We search 16 crystals that contain chlorine for a band gap of 2.069 eV within 0.100 eV, running PBE+D3(BJ) in Quantum ESPRESSO for one candidate after another.

Previous calculations provide the formation energy of every candidate, as listed below.

| candidate | formation energy (eV/atom) |
|---|---|
| BiCl3 (P-3) | -1.0939 |
| CaCdCl4 (C2/m) | -1.8656 |
| AlInAg2Cl8 (P-1) | -1.0942 |
| Bi4S4ICl3 (Pm) | -0.7517 |
| MgCdCl4 (P2/c) | -1.5971 |
| Ca3MgCl8 (C2/m) | -2.4024 |
| MgB2Cl8 (P-3m1) | -1.1102 |
| AlCuCl4 (Cmmm) | -1.1424 |
| GePbCl6 (P312) | -1.0165 |
| BiSCl (Pnma) | -0.7969 |
| NaAuICl (Pmm2) | -0.8236 |
| ZnCd2Cl6 (C2/m) | -1.2105 |
| Zn2PCl (P3m1) | -0.4460 |
| Al2Se2BrCl (Pmm2) | -1.0803 |
| RbNaCl2O8 (R3m) | -0.6016 |
| InAgCl4 (C2/m) | -0.9788 |

Previous results for crystals that contain chlorine show formation energy and band gap moving in opposite directions in most cases, with a higher formation energy usually paired with a smaller band gap. This guides the selection.

For NaAuICl, the first candidate, the calculated band gap is 0.834 eV. Since the value is too low, we choose ZnCd2Cl6, whose formation energy is lower at -1.2105 eV/atom. The result is 3.589 eV. The last two results, on a straight line, reach the target at a formation energy of about -0.9970 eV/atom. We take InAgCl4 (-0.9788 eV/atom), the nearest remaining, and get 1.786 eV. From a linear estimate, the target lies at a formation energy of about -1.0152 eV/atom. Among the candidates left, GePbCl6 is closest with -1.0165 eV/atom, giving 2.030 eV. It is the crystal that was looked for, found after four runs.